Calculations with LAK in VASP 6.6.1 were used to find the pressure that brought the minimum direct gap of Al2B3P2N3 (Cm) to 2.05 eV, within 0.01 eV. Before these runs, the structures had been relaxed using r2SCAN. The runs were limited to 0, 5, 10, 15 and 20 GPa. No other settings were possible.

First run at 15 GPa: 1.99 eV.

Too low. With only one point the direction was not known, so a second run followed at 20 GPa, giving 1.93 eV.

The last two results, joined by a straight line, put the target near 10.0 GPa. The next run was at 10 GPa, the closest available, and gave 2.05 eV.

The search ended here, since the result was inside the tolerance. Total: three runs.